# The thickness of a film with (010) faces needed for a given work function of Fe2Co (Fmmm)

For Fe2Co (Fmmm), the question is which thickness of a film with (010) faces gives a work function of 5.000 eV, with a tolerance of 0.005 eV. The runs use PBEsol in the unnamed plane-wave code. Calculations are available only at 4, 6, 7.9 and 9.9 Å.

The first run, at 9.9 Å, gives 5.024 eV.

At the first setting, which lies at the edge of the range, the value was too high. The search continues on the only side left, with 6 Å, and the result is 5.000 eV.

Since the value is now within the tolerance, no further runs are needed. The search took two runs in all.